The question here is which of 13 crystals that contain iodine has a band gap of 3.269 eV to within 0.200 eV. We calculate the band gap candidate by candidate with HSEsol, using VASP 6.6.1. All structures were taken from an earlier relaxation with PBEsol. The mean atomic mass of each candidate is already available, as the following table shows.

```
candidate          mean atomic mass (u)
Rb4IBr3 (Pm-3m)                   88.56
KLi3Tl2I3Br3 (Cm)                 90.76
CsGeI3 (R3m)                     117.25
RbAuI3 (C2/m)                    132.63
NaAsPI (P4mm)                     63.95
KNaI2 (R-3m)                      78.97
InAgI2 (I4/mcm)                  119.12
InTlAg2I4 (I422)                 130.32
AuAsPI (Pmm2)                    107.44
KIO3 (R3m)                        42.80
RbGeI3 (R3m)                     107.76
K2Li3TlI3Br3 (Cm)                 76.98
Rb2Au2IBr5 (P1)                  109.13
```

We are guided by earlier results for crystals that contain iodine, in which a higher mean atomic mass mostly came with a smaller band gap.

We begin with KNaI2, whose band gap comes out at 4.726 eV. The value lies above the target, so we move to AuAsPI, whose higher mean atomic mass of 107.44 u should help. It gives 0.000 eV. Following a straight line through the previous two results, the target lies at a mean atomic mass of about 87.75 u. We therefore take Rb4IBr3, whose mean atomic mass of 88.56 u is closest among the rest, and obtain 5.128 eV. A straight line through the last two results puts the target at a mean atomic mass of about 95.40 u. Of the candidates left, KLi3Tl2I3Br3 comes nearest, with 90.76 u, and it gives 3.244 eV. The result falls within the tolerance, so this is the crystal the search was after.